Search among crystals of space group P-3m1 that contain phosphorus for a wanted transverse speed of sound

The search covers 9 crystals of space group P-3m1 that contain phosphorus. Sought: a transverse speed of sound of 2.685 km/s within 0.060 km/s, calculated with PET-MAD-S 1.6 in UPET, one candidate per run. The mean atomic mass is already known for each candidate:

| candidate | mean atomic mass (u) |
|---|---|
| AlIn2SbP2 | 73.4 |
| CaPb2P2 | 103.3 |
| CaCd2P2 | 65.4 |
| SrCaCu2P2 | 52.8 |
| Mg3P2 | 27.0 |
| Ag3Bi2PSe6 | 103.9 |
| Al2AsP | 40.0 |
| SnP | 74.8 |
| BaCd2P2 | 84.8 |

Among crystals of space group P-3m1 that contain phosphorus, those with a higher mean atomic mass have mostly had a lower transverse speed of sound in earlier results. The choice follows this trend.

The first candidate, Mg3P2, gives 3.882 km/s. Since the value is above the target, CaCd2P2 follows, with its higher mean atomic mass of 65.4 u. It gives 2.680 km/s. CaCd2P2 meets the target with 2.680 km/s, after two runs.